## Finding the biaxial strain in the (001) plane at which Ni2Cu3 (C2/m) reaches a given strain normal to the plane

The question is this. At which biaxial strain in the (001) plane does the strain normal to the plane of Ni2Cu3 (C2/m) reach 2.52 %, within 0.30 %? Calculations with PBE in VASP will answer it. Only the settings -2.4, -1.2, +1.2 and +2.4 % can be computed. Values between them are not available.

The first setting is +2.4 %. It gives −2.63 %. So far the result is too low. It is known that a crystal that is stretched in a plane usually gets thinner across it. The search therefore moves to −1.2 %. The value there is 1.32 %. The last two runs define a straight line. It meets the target at roughly −2.3 %. The closest setting available is −2.4 %, with a result of 2.69 %. This lies within the tolerance of the target, so the search ends.